### A search of crystals that contain zinc for a specified minimum direct gap

The aim is to find which of 10 crystals that contain zinc has a minimum direct gap of 4.2 eV within 0.1 eV. Calculations with SCAN in VASP treat the candidates one after the other. A preceding relaxation with PBEsol provides the crystal structures used here.

The following table gives the known mean atomic mass of each candidate.

```
candidate,structure,mean atomic mass (u)
MgZn2CdO4,R3m,41.43
Zn3Cd2SeS4,R3m,62.82
Mg4Zn3O7,R-3m,28.95
Cu2ZnSnS4,I-4,54.93
MgZn4Te2Se3,R3m,77.79
MgSc4ZnO8,F-43m,28.39
Cu2ZnSnS4,Pmn2_1,54.93
Zn5PbS6,P3m1,60.54
Na2ZnGeO4,C222_1,31.00
MgZn2O3,I-4m2,33.84
```

The choice of candidates follows a trend seen in earlier results for crystals that contain zinc. In these, a higher mean atomic mass usually comes with a smaller minimum direct gap.

MgZn2CdO4 comes first, with a calculated minimum direct gap of 0.9 eV. To bring the value up, we move to MgSc4ZnO8, which has a lower mean atomic mass (28.39 u). Its result is 4.2 eV. The value matches the target of 4.2 eV within the tolerance, so this crystal ends the search after two runs.